For KCl (rock salt), the share of K replaced by Rb is varied until the Debye temperature comes to 234 K within 3 K. Runs use UPET with PET-OMAD-S. Only the settings 0, 25, 50, 75 and 100 % are available for runs.

A first run at 75 % yields 185 K. To find the direction from a result that is too low, a second run is made at 25 %, giving 214 K.

Since the last step fell short, the next run goes on to 0 % and gives 233 K. With this result inside the tolerance, the search for 234 K is complete.